The task is to find the pressure giving BN (wurtzite) a lattice thermal conductivity at 300 K of 766 W/(m K), to within 7 W/(m K). Runs are done with PBEsol in VASP 6.6.1. Only the settings 0, 3, 6 and 9 GPa are available for runs.

The first run, at 0 GPa, gives 714 W/(m K). Since the first run, at an extreme setting, came out too low, settings on only one side are left. Next: 3 GPa, giving 750 W/(m K). The change went the right way but not far enough. Moving on to 9 GPa gives 822 W/(m K). With the target between 3 GPa and 9 GPa, the next run is at 6 GPa, which gives 785 W/(m K). Neither 3 GPa nor 6 GPa, adjacent among the available settings, comes within tolerance of the target, although 766 W/(m K) lies between their results. The nearer one is 3 GPa (750 W/(m K)). Interpolating linearly, the target would be reached at about 4.4 GPa.